**Matching the mean nearest-neighbour distance of Al2CoO4 (spinel) to a target by changing the biaxial strain in the (001) plane**

At which biaxial strain in the (001) plane does the mean nearest-neighbour distance of Al2CoO4 (spinel) reach 1.9036 Å, within 0.0020 Å? We answer this with rigid-ion Morse calculations in LAMMPS. The available settings are 0, +1.2, +2.4 and +3.6 %. No other settings can be run.

The search begins at +3.6 %, which gives 1.8781 Å.

The first run used a setting at one end of the range. Its result was too low. Only settings on one side remain, so the next run uses +2.4 %. It gives 1.8903 Å.

Drawing a straight line through the last two results gives about +1.1 %. At +1.2 %, the nearest setting, the result is 1.9030 Å.

This lies within the tolerance. The search stops here, after three runs.